### A target maximum zone-centre phonon frequency without LO shift among crystals of two elements

Below, 13 crystals of two elements are examined one at a time until one has a maximum zone-centre phonon frequency without LO shift within 20 cm⁻¹ of 744 cm⁻¹. Each maximum zone-centre phonon frequency without LO shift is calculated with PBEsol in VASP 6.6.1. We already have the mean nearest-neighbour distance of every candidate from earlier calculations. These values are:

```
candidate        mean nearest-neighbour distance (Å)
SnO2 (P3_221)                                 1.9575
LiBr (wurtzite)                               2.5145
Ta3Zn (Pmm2)                                  2.8091
CuAg (Pmmn)                                   2.6401
InNi3 (I4/mmm)                                2.5770
Si7C (P3m1)                                   2.1789
Ru2Si (P-62m)                                 2.3553
ReP2 (P6_3/mmc)                               2.4081
PdS (NiAs type)                               2.5056
Pt2Mo (Immm)                                  2.7153
Ag3As (Pmm2)                                  2.8544
AgIr (Cmmm)                                   2.7033
SrCd4 (I4/mmm)                                2.9536
```

Earlier results for crystals of two elements show that those with a larger mean nearest-neighbour distance mostly have a lower maximum zone-centre phonon frequency without LO shift. This guides the choice of the next candidate. The first candidate is Ag3As, whose maximum zone-centre phonon frequency without LO shift comes out at 166 cm⁻¹. Since the value falls short of the target, SnO2 was taken next because of its smaller mean nearest-neighbour distance of 1.9575 Å. The result is 752 cm⁻¹. This crystal meets the target of 744 cm⁻¹, and the search stops after two runs.